The question is which of 12 crystals that contain sulfur has a band gap of 0.91 eV, within 0.07 eV. It is answered by calculating the band gap of the candidates one by one, with HSE03 in VASP. The structures were not relaxed in these calculations. They had already been relaxed with PBE. Each candidate has a known mean atomic mass, and these values are listed in the following table.

| candidate | mean atomic mass (u) |
|---|---|
| YAgSO (I-4m2) | 61.2 |
| Mg6TeSe2S3 (P3m1) | 44.0 |
| MnZnSO (P3m1) | 42.1 |
| Hf4SeS7 (R3m) | 84.8 |
| Mg3TeSeS (P3m1) | 51.9 |
| Li3PSe2S2 (Fmm2) | 34.2 |
| NaLiS2 (P3m1) | 23.5 |
| LaAgSO (I-4m2) | 73.7 |
| CdBiS2Br (C2/m) | 93.1 |
| Ge2TeS (Cm) | 76.2 |
| Au4SeS (Amm2) | 149.8 |
| Al2CdS4 (I-4) | 42.1 |

Earlier results for crystals that contain sulfur show that those with a higher mean atomic mass mostly have a smaller band gap. This is used to guide the choice of the next candidate.

First, CdBiS2Br is calculated, and a value of 2.36 eV is found. The result lies above the target. For this reason Au4SeS is taken next, as its mean atomic mass is higher (149.8 u). A value of 0.90 eV is obtained. The target, 0.91 eV, is met within the tolerance, so the search ends with this crystal after two runs.